Band gap of V2ZnO6 (C2/m) as a function of biaxial strain in the (010) plane

This part of the data set records a search for the biaxial strain in the (010) plane that brings the band gap of V2ZnO6 (C2/m) to 3.56 eV, to within 0.02 eV, using calculations with HSE06 in VASP. The calculations start from crystal structures that had previously been relaxed with r2SCAN. The settings available for runs are -3, -1.5, 0, +1.5 and +3 %, and each run uses exactly one of them.

The search begins at 0 %, where the result is 3.63 eV. The value is above the target. Since one run alone does not tell in which direction to go, a second one follows at +3 %, giving 3.80 eV. A linear estimate from the last two runs places the target near -1.2 %, so the next run is made at the nearest available setting, -1.5 %. It yields 3.55 eV. The target is reached at -1.5 %, with 3.55 eV. This took three runs in all.